**Finding the share of Ge replaced by Si at which BaZrAl4Ge4 (P2/m) reaches a target lattice parameter a**

For BaZrAl4Ge4 (P2/m), the aim is to find the share of Ge replaced by Si at which the lattice parameter a comes to 6.954 Å, within 0.005 Å, using vdW-DF-C09 calculations in SIESTA. Only the settings 0, 25, 50, 75 and 100 % were available for the runs.

At 50 %, the first run yields 6.900 Å. The value is too low. Which way to move is not yet known from one run, so 0 % is tried next and gives 6.952 Å. Since this result is close enough to the target of 6.954 Å, the search ends.